### Adjustment of share of Cl replaced by I toward a set density for Cs2SnPbCl6 (P4/mmm)

The target was a density of 4.356 g/cm³ for Cs2SnPbCl6 (P4/mmm), within 0.040 g/cm³, reached by varying the share of Cl replaced by I. The calculations used PBE in VASP. Runs were possible only at 0, 16.7, 50, 83.3 and 100 %.

A first calculation at 0 % returned 3.628 g/cm³.

An initial value below the target, obtained at the limit of the range, left settings on only one side to try. Next was 16.7 %: 3.756 g/cm³.

From a straight line through the last two points, the target lay at about 95 %. A run at the nearest available setting, 100 %, returned 4.373 g/cm³.

This was close enough to 4.356 g/cm³ to end the search. In total it took three runs.